The task is to find which of 9 crystals of space group Pm-3m that contain carbon has a formation energy of -0.724 eV/atom, to within 0.050 eV/atom. The formation energy is calculated for one candidate at a time with PBE in Quantum ESPRESSO. Values of mean nearest-neighbour distance from earlier calculations are available for all candidates and are given here.

```json
[
  {"candidate": "ScRu3C", "mean nearest-neighbour distance (Å)": 2.2055},
  {"candidate": "Fe4C", "mean nearest-neighbour distance (Å)": 2.0359},
  {"candidate": "V4CN3", "mean nearest-neighbour distance (Å)": 2.0621},
  {"candidate": "AlCo3C", "mean nearest-neighbour distance (Å)": 2.0116},
  {"candidate": "MgNi3C", "mean nearest-neighbour distance (Å)": 2.0675},
  {"candidate": "ZnCo3C", "mean nearest-neighbour distance (Å)": 2.0174},
  {"candidate": "HfNb3C4", "mean nearest-neighbour distance (Å)": 2.2601},
  {"candidate": "Zr4CN3", "mean nearest-neighbour distance (Å)": 2.3110},
  {"candidate": "Zr4C3N", "mean nearest-neighbour distance (Å)": 2.3397}
]
```

In crystals of space group Pm-3m that contain carbon, earlier calculations show the formation energy tending to be lower when the mean nearest-neighbour distance is larger. Candidates are chosen with this in mind.

Starting with Fe4C, the formation energy comes out at 0.083 eV/atom. Being too high, this points towards a larger mean nearest-neighbour distance. The candidate ScRu3C, with a mean nearest-neighbour distance of 2.2055 Å, gives -0.292 eV/atom. The value exceeds the target. We therefore moved to Zr4CN3, whose mean nearest-neighbour distance is larger at 2.3110 Å, and obtained -1.587 eV/atom. The last two results, joined by a straight line, point to a mean nearest-neighbour distance of about 2.2407 Å. HfNb3C4, with 2.2601 Å, is the closest remaining candidate and gives -0.713 eV/atom. This crystal meets the requirement, and no further candidates need checking.